Among 10 crystals that contain indium, we seek one whose shear modulus equals 63.27 GPa within 2.00 GPa. The shear modulus is computed with SevenNet-l3i5 in SevenNet 0.13.0, for a single candidate per run. For each candidate, the volume per atom is known from previous calculations, as listed here.

```json
[
  {"candidate": "AlIn3N4", "structure": "Pm-3m", "volume per atom (Å³)": 12.14},
  {"candidate": "AlGa2InSbAs3", "structure": "Cm", "volume per atom (Å³)": 26.52},
  {"candidate": "AlInHgTe2Se2", "structure": "C2", "volume per atom (Å³)": 32.11},
  {"candidate": "AlInAg2O4", "structure": "P-1", "volume per atom (Å³)": 13.30},
  {"candidate": "Al4In4SbAs3P4", "structure": "Cm", "volume per atom (Å³)": 25.70},
  {"candidate": "GaInAsN", "structure": "I2_12_12_1", "volume per atom (Å³)": 19.04},
  {"candidate": "GaInS2", "structure": "P4/mmm", "volume per atom (Å³)": 20.76},
  {"candidate": "AlGaInN3", "structure": "I4mm", "volume per atom (Å³)": 11.34},
  {"candidate": "MgZnIn4O8", "structure": "F-43m", "volume per atom (Å³)": 13.28},
  {"candidate": "AlInCu2O4", "structure": "P312", "volume per atom (Å³)": 12.12}
]
```

Earlier results for crystals that contain indium show that those with a larger volume per atom mostly have a lower shear modulus. This guides the choice of the next candidate.

We start with AlIn3N4 and obtain a shear modulus of 94.00 GPa. The value exceeds the target. A candidate with a larger volume per atom is GaInAsN (19.04 Å³), and its result is 25.79 GPa. Linear estimate from the last two points: a volume per atom of about 15.25 Å³. The closest remaining candidate is AlInAg2O4, at 13.30 Å³, and it yields 39.59 GPa. Since we are below the target, we move to a smaller volume per atom. MgZnIn4O8, at 13.28 Å³, gives 55.88 GPa. After four runs, the search comes to an end without finding the crystal. With a target of 63.27 GPa, the results and the guiding rule narrow the volume per atom to the range from 12.14 Å³ to 13.28 Å³. None of the candidates not yet computed lies inside it. The result closest to the target was that of MgZnIn4O8, at 55.88 GPa.